**Finding a target minimum optical phonon frequency among crystals of space group P-4m2**

Which of these 13 crystals of space group P-4m2 reaches a minimum optical phonon frequency of 282 cm⁻¹, to within 6 cm⁻¹? Candidates were calculated one by one, PET-OMAD-S in UPET 0.3.1.

Known bulk moduli from earlier calculations, per candidate:

\begin{tabular}{lr}
\hline
candidate & bulk modulus (GPa) \\
\hline
Al6BiSb5 & 49 \\
AlGa2InP4 & 75 \\
Si7Ge8Sn & 72 \\
KNaHgTe2 & 24 \\
AlGa3Sb4 & 48 \\
Mg2SeS & 50 \\
GeSiC2 & 195 \\
Ni2HN & 176 \\
Ga6BiSb5 & 47 \\
GaAl3N4 & 191 \\
AlBP2 & 111 \\
In6BiSb5 & 44 \\
GaIn3As4 & 54 \\
\hline
\end{tabular}

Earlier results for crystals of space group P-4m2 show that those with a higher bulk modulus mostly have a higher minimum optical phonon frequency. That guides the choice here. First candidate: In6BiSb5, with a minimum optical phonon frequency of 29 cm⁻¹. Since the value is too low, a higher bulk modulus is needed. GeSiC2, with 195 GPa, gives 279 cm⁻¹. This crystal meets the target within the tolerance. Total: two runs.